The task is to find the pressure at which Al3Ni2 (P-3m1) has a density of 5.06 g/cm³, allowing a deviation of 0.01 g/cm³. To do so, we perform calculations with PBEsol in the unnamed plane-wave code. It should be kept in mind that runs are possible at 0, 2, 4 and 6 GPa and at no other settings.

We begin at 0 GPa and obtain 4.88 g/cm³. The value so far is too low. We know that pressure raises the density, so the next setting to try is 2 GPa. It gives 4.95 g/cm³. Assuming a straight line through the two most recent points, we expect the target at about 5.1 GPa. The run at 6 GPa, the nearest available setting, gives 5.08 g/cm³. Since the results at 2 GPa and 6 GPa enclose the target, the next run is at 4 GPa, between the two. The result is 5.02 g/cm³. At this stage we have tried the neighbouring settings 4 GPa and 6 GPa. The target of 5.06 g/cm³ lies between their results, but neither falls within the tolerance, so the search stops here. The nearest result belongs to 6 GPa and equals 5.08 g/cm³. A linear estimate places the target at roughly 5.3 GPa.